# Locating the pressure at which Co2CuBiO4 (C2/m) attains a given volume per atom

For Co2CuBiO4 (C2/m), the question is which pressure brings the volume per atom to 10.85 Å³, within 0.06 Å³. This is answered by calculations with LDA in CP2K. Runs are limited to 0, 5, 10, 15 and 20 GPa, and no intermediate settings are available.

At 0 GPa, the starting point, the result is 10.95 Å³.

Physically, pressure lowers the volume per atom. As the value so far is too high, the next run was made with 5 GPa, which yields 10.66 Å³.

None of the available settings gives a result within the tolerance of the target value. The target, 10.85 Å³, lies between the results for 0 GPa and 5 GPa, which are adjacent settings. The closest result is 10.95 Å³, for 0 GPa, and a straight line between the two results meets the target at about 1.7 GPa.